Target: a maximum atomic spin moment of 3.80 μB for InFe3O6 (R3), with a tolerance of 0.01 μB. The setting to vary is the biaxial strain in the (0001) plane, and the calculations use LDA in SIESTA. Structural relaxation was done beforehand, with PBEsol. The settings available for the runs are -1.5, 0, +1.5 and +3 %, and no others.

The search opens with a run at 0 %, which gives 3.76 μB. Too low so far. To learn which way to move, we add a run at +3 %, which gives 3.82 μB. From the last two runs, a linear estimate points to +2.0 %. Rounding to the nearest available setting, we run at +1.5 % and obtain 3.79 μB. This meets the target of 3.80 μB within the tolerance. The search is complete.